The aim is to determine the thickness of a film with (001) faces at which the minimum direct gap of TiO2 (I4_1/amd) reaches 1.859 eV to within 0.009 eV. The question is addressed through calculations with PBE in GPAW 26.7.0. Prior to these calculations, the crystal structures were relaxed with PBEsol. Runs were possible at 4.8, 7.2, 9.6 and 11.9 Å only, and the discussion below is confined to these settings.

Beginning at 4.8 Å, the first run returns 2.202 eV.

With the initial run placed at the end of the range and its result lying above the target, every remaining candidate setting lies on a single side. Of these, 9.6 Å is taken next, and it gives 1.857 eV. The result agrees with the target of 1.859 eV to within the tolerance, so no further runs are required.